Among 9 crystals that contain mercury, one with a formation energy of -0.713 eV/atom (tolerance 0.040 eV/atom) is sought. Each candidate is calculated in turn at the SevenNet-0 level in SevenNet. Values of mean nearest-neighbour distance for each candidate, from earlier calculations, are listed below.

| candidate | structure | mean nearest-neighbour distance (Å) |
|---|---|---|
| ScHgF4 | R-3m | 2.20 |
| ZnCdHg2Te4 | Pmm2 | 2.78 |
| CuAgHgSnTe4 | I-4 | 2.69 |
| Na2HgO2 | I4/mmm | 2.15 |
| MnCu4HgGe2Te8 | Amm2 | 2.62 |
| CrHgPb2S4 | P4/mmm | 2.51 |
| Ca2Hg3Ge | R-3m | 3.16 |
| Ag2HgGeSe4 | I-42m | 2.53 |
| Hg3Pb3Te5S | Pmmm | 3.08 |

Among crystals that contain mercury, a larger mean nearest-neighbour distance has mostly been found together with a higher formation energy in earlier results. This trend is used to select candidates.

1. Starting with Ag2HgGeSe4, the result is -0.223 eV/atom.
2. Too high. Moving to a smaller mean nearest-neighbour distance, the next run is ScHgF4 (mean nearest-neighbour distance 2.20 Å), with a result of -2.835 eV/atom.
3. The linear estimate is a mean nearest-neighbour distance of about 2.47 Å. Among the candidates not yet calculated, CrHgPb2S4 is closest with 2.51 Å. It gives -0.357 eV/atom.

The search terminates here, after three runs, with no crystal found. The current results, read against the search rule, indicate a mean nearest-neighbour distance between 2.20 Å and 2.51 Å for the wanted crystal. No remaining candidate has a mean nearest-neighbour distance within these limits. The closest computed value was -0.357 eV/atom, for CrHgPb2S4.